**A search among crystals that contain silicon for a given Young's modulus**

We searched among 12 crystals that contain silicon for one with a Young's modulus of 85.7 GPa, within 6.0 GPa, calculating the Young's modulus with PET-OMat-S in UPET 0.3.1 for one candidate at a time.

For each candidate, the volume per atom obtained in earlier calculations is given in the table below.

| candidate | structure | volume per atom (Å³) |
|---|---|---|
| Co2NiPtSi8 | P2/m | 13.72 |
| SiSnPb | Cm | 32.52 |
| Ti2CrSiC4 | P3m1 | 11.93 |
| HfCoIrSi2 | Cmme | 14.54 |
| Pt5RuSi5Ge | Pm | 14.86 |
| ZnAg2SiTe4 | I-4 | 30.72 |
| Ni3PdRu4Si4 | Pm | 12.63 |
| SiGe3 | P-4m2 | 22.87 |
| Ir2SiGe | P2_1/m | 15.32 |
| Si3Ge5SnPb | Cm | 25.36 |
| Fe3Si | Cu3Au type | 11.41 |
| TiNiSi2 | P4/mmm | 12.82 |

Earlier results for crystals that contain silicon link a larger volume per atom to a lower Young's modulus in most cases, and this tendency served as a guide in choosing among them.

We began with HfCoIrSi2, for which the calculation yields 236.3 GPa.

This is above the target, so we turned to a crystal with a larger volume per atom, namely ZnAg2SiTe4 (30.72 Å³), which gives 42.1 GPa.

Going by a linear estimate through the last two results, the target lies at a volume per atom near 27.09 Å³. Among the remaining crystals, Si3Ge5SnPb is closest with 25.36 Å³, and it gives 86.0 GPa.

The crystal thus meets the target of 85.7 GPa within the tolerance and is the one the search was aimed at.